### Reaching a wanted band gap in InBi3S6 (R3m) by adjusting the pressure

The question for InBi3S6 (R3m) is this: at which pressure does its band gap come to 0.65 eV, within 0.01 eV? Calculations with rev-vdW-DF2 in VASP will tell us. Here the choice is limited: a run can be performed at 0, 0.5, 1 and 1.5 GPa, and at no other setting.

Our first run is made at 0 GPa and returns 0.75 eV. A value that is too high at an end of the range tells us which way to go, since settings exist on one side only. The next step is 1 GPa, and this run gives 0.65 eV. Since this is within the tolerance of the target, the search ends at this point.